### Searching crystals that contain manganese for a wanted Fermi velocity

I want to find which of 13 crystals that contain manganese has a Fermi velocity of 3.53 ×10⁵ m/s, within 0.20 ×10⁵ m/s. I calculate the Fermi velocity one candidate at a time with r2SCAN in GPAW 26.7.0. I used structures relaxed with PBEsol as input for these calculations.

The candidates and their mean atomic masses, which are already known:

```
candidate     structure  mean atomic mass (u)
MnCoPt2            P3m1                126.01
MnFeNi             P3m1                 56.49
MnAlCo2         Heusler                 49.95
MnCoSb     half-Heusler                 78.54
MnGaPt2         Heusler                128.71
MnFe2Co            P3m1                 56.39
MnFePt             P3m1                101.95
MnAlFe2         Heusler                 48.40
RbMnTe2           I-4m2                 98.90
MnNi2Sn         Heusler                 72.76
MnNiAuGe          F-43m                 95.81
VMnBiAs            P3m1                 97.45
LaMnGa2          P4/mmm                 83.32
```

In earlier results for crystals that contain manganese, the mean atomic mass and the Fermi velocity mostly rise together, with a higher mean atomic mass usually meaning a higher Fermi velocity. This guides my choice.

I start with LaMnGa2, which gives 4.30 ×10⁵ m/s. The result is too high. Next is MnCoSb, whose mean atomic mass is lower at 78.54 u, and it gives 3.64 ×10⁵ m/s. So this is the one, found after two runs.